Problem: find the share of Ru replaced by Ni for which the lattice parameter a of AlRu (CsCl type) is 2.9623 Å, within 0.0080 Å. Method: calculations with PBEsol, carried out in VASP. Keep in mind that the crystal can be computed at 0, 33.3, 66.7 and 100 % only.

At 100 %, the first calculation gives 2.8627 Å. Next comes 66.7 %, which gives 2.9059 Å. It is chosen because the first run, made at the extreme setting, gave a value that was too low, so only settings on the opposite side are left to try. A linear estimate based on the last two runs gives about 23 %. Running at the nearest setting, 33.3 %, yields 2.9373 Å. A straight line through the last two runs reaches the target at about 7 %. The nearest available setting is 0 %, which gives 2.9761 Å. Since 0 % and 33.3 % are neighbouring settings whose results enclose the target of 2.9623 Å, and neither result falls within the tolerance, no available setting meets the target. We report 0 %, which comes closest with 2.9761 Å. A straight line between the two results puts the target at about 12 %.